Calculations with SevenNet-l3i5 (SevenNet) are used to find the biaxial strain in the (001) plane that brings the volume per atom of Zn3Te2Se (Cmc2_1) to 29.349 Å³, within 0.090 Å³. Calculations are available only at the following settings: 0, +1.5, +3 and +4.5 %.

At +3 %, the initial calculation yields 28.729 Å³. The current value is too low. Since stretching a crystal usually gives it more volume, the next run uses +4.5 % and gives 29.323 Å³. This lies within the tolerance, and the search ends.